Goal: find the strain along [100] under uniaxial stress at which the minimum direct gap of Ba2TiSnO6 (P4/mmm) equals 2.813 eV to within 0.010 eV. Method: LDA calculations in GPAW 26.7.0. The structures used here are not relaxed with the same method. They were relaxed earlier with PBEsol. Only the following settings can be used in a run: 0, +1, +2 and +3 %.

Starting at 0 %, the calculation gives 2.869 eV.

The result of the first run, made at the edge of the range of settings, was above the target. This leaves settings on one side only. Of these, +2 % is run next, with the result 2.748 eV.

The linear estimate from the last two runs is about +0.9 %. At +1 %, the nearest available setting, the result is 2.814 eV.

No further runs are needed, because this value is within the tolerance. In total, the search took three runs.